## Which of the crystals that contain titanium came closest to the wanted density of states near the Fermi level

In this example we had 11 crystals that contain titanium and wanted to find one with a density of states near the Fermi level of 0.818 states/eV per atom, within 0.030 states/eV per atom. We calculated the density of states near the Fermi level with vdW-DF in SIESTA, one candidate at a time. Before these calculations, the crystal structures had been relaxed with PBE. Before starting, we collected the known mean atomic mass of each candidate in a table.

<table>
<tr><th>candidate</th><th>structure</th><th>mean atomic mass (u)</th></tr>
<tr><td>ZrHf2Ti2N5</td><td>I4/mmm</td><td>61.40</td></tr>
<tr><td>TiCuSb</td><td>P6_3/mmc</td><td>77.72</td></tr>
<tr><td>TiCuAs</td><td>P6_3/mmc</td><td>62.11</td></tr>
<tr><td>TiRuC</td><td>P-62m</td><td>53.65</td></tr>
<tr><td>ZrTiC</td><td>R3m</td><td>50.37</td></tr>
<tr><td>HfTiC</td><td>R3m</td><td>79.46</td></tr>
<tr><td>TiWO5</td><td>Amm2</td><td>44.53</td></tr>
<tr><td>TiPdSi2</td><td>Pmn2_1</td><td>52.61</td></tr>
<tr><td>TiCuBi</td><td>P6_3/mmc</td><td>106.80</td></tr>
<tr><td>Ti2TaC3</td><td>Immm</td><td>52.12</td></tr>
<tr><td>TiC</td><td>rock salt</td><td>29.94</td></tr>
</table>

Our choice was guided by earlier results for crystals that contain titanium. In those, a higher mean atomic mass had mostly come with a higher density of states near the Fermi level. We began with Ti2TaC3 and obtained a density of states near the Fermi level of 0.275 states/eV per atom. This was too low, so next we chose a crystal with a higher mean atomic mass: HfTiC, whose mean atomic mass is 79.46 u. It gave 0.626 states/eV per atom. The result was below the target. We therefore picked TiCuBi, with a higher mean atomic mass of 106.80 u, and got 0.799 states/eV per atom. That was close enough, and we had found the crystal we were after.